At what biaxial strain in the (001) plane does MgZnS2 (P-4m2) attain a band gap of 2.58 eV, to within 0.01 eV? Calculations with PBEsol in SIESTA are used to answer this. Within this study, a crystal can be evaluated at -0.75, 0, +0.75 and +1.5 % only.

The initial setting is -0.75 %. This gives 2.65 eV. The first run used the extreme setting, and the value it gave is too high. Only settings on one side of the range remain, so 0 % is tried next. It gives 2.64 eV.

The previous step went the right way without going far enough. A run at +0.75 %, beyond it, yields 2.59 eV. The target of 2.58 eV is thereby met within the tolerance, and the search stops here.